The question is which of 9 crystals that contain tin reaches a formation energy of 0.6021 eV/atom within 0.1000 eV/atom. Calculations with LAK in VASP address one candidate at a time. Previously calculated mean nearest-neighbour distances of the candidates are as follows.

```
candidate          mean nearest-neighbour distance (Å)
Al2SnC2 (P-3m1)                                  2.202
KYSn2O6 (Amm2)                                   2.139
SiSn3 (P3m1)                                     2.718
SnSiO4 (F-43m)                                   1.658
Fe2RuSn (F-43m)                                  2.700
Ti4AlSnC2 (P-6m2)                                2.341
SiSn (I-4m2)                                     2.781
GeSnC2 (P-4m2)                                   2.077
SnSiO4 (P-42_1m)                                 1.833
```

For crystals that contain tin, earlier results indicate that mean nearest-neighbour distances and formation energies mostly rise together. Candidates are chosen accordingly.

Starting with SiSn3, the calculation gives 0.1692 eV/atom. Below target. SiSn, whose mean nearest-neighbour distance is larger at 2.781 Å, gives 0.6985 eV/atom. With a target of 0.6021 eV/atom, this crystal meets the criterion, and no further crystals are needed.